At what strain along [1-100] under uniaxial stress is the effective hole mass of Mo4Te7Se (P3m1) equal to 1.358 mₑ, within 0.010 mₑ? rev-vdW-DF2 calculations in Quantum ESPRESSO 7.5 give the answer. The available settings are -1, -0.5, 0, +0.5 and +1 %, and no others can be run.

At 0 % the result is 1.472 mₑ. The result is too high, and a single run cannot tell which way to move. At +1 % it is 1.364 mₑ. The result lies within the tolerance, so no further run is needed.